Searching among crystals of two elements for a crystal with a chosen density

Which of 15 crystals of two elements has a density of 7.81 g/cm³, to within 0.30 g/cm³? The density is calculated for one candidate after another with BLYP+D3(BJ) in VASP 6.6.1.

The table gives the known mean atomic mass of every candidate.

```
candidate           mean atomic mass (u)
ScHf (WC type)                     111.7
MgB (CsCl type)                     17.6
AlN (rock salt)                     20.5
BaS (rock salt)                     84.7
HfH3 (Cu3Au type)                   45.4
GaN (zinc blende)                   41.9
ZrB (rock salt)                     51.0
HgTe (zinc blende)                 164.1
VS2 (CdI2 type)                     38.4
PbS (P6_3mc)                       119.6
Fe2Ge (P6_3/mmc)                    61.4
AlRu (CsCl type)                    64.0
TiB2 (P6/mmm)                       23.2
HfN (zinc blende)                   96.2
Al2O3 (P-3m1)                       20.4
```

For crystals of two elements, earlier results indicate that density is mostly higher where mean atomic mass is higher. The search uses this to pick candidates.

A first calculation on AlN yields 4.20 g/cm³.

The value lies below the target. A candidate with a higher mean atomic mass is needed. BaS, at 84.7 u, gives 4.28 g/cm³.

Too low. Next is HgTe, whose mean atomic mass of 164.1 u is higher, with a result of 7.65 g/cm³.

Here the result is within the tolerance around the target 7.81 g/cm³, so this is the crystal sought.